## MgGeP2 (I-42d): finding the biaxial strain in the (100) plane that gives the wanted volume per atom

This report tracks a search: we vary the biaxial strain in the (100) plane for MgGeP2 (I-42d) until its volume per atom reaches 22.18 Å³ within 0.04 Å³, calculating with PBEsol in the unnamed code. At present the workflow accepts just the settings -2, -1, 0, +1 and +2 %.

At 0 %, the first calculation yields 21.94 Å³. The last run leaves the value too low. It is known that stretching a crystal usually gives it more volume. Accordingly, the next run takes +2 %, giving 22.34 Å³. A straight line through the last two runs reaches the target at about +1.2 %. The nearest available setting is +1 %, and it gives 22.15 Å³. This is within the tolerance, so the search ends.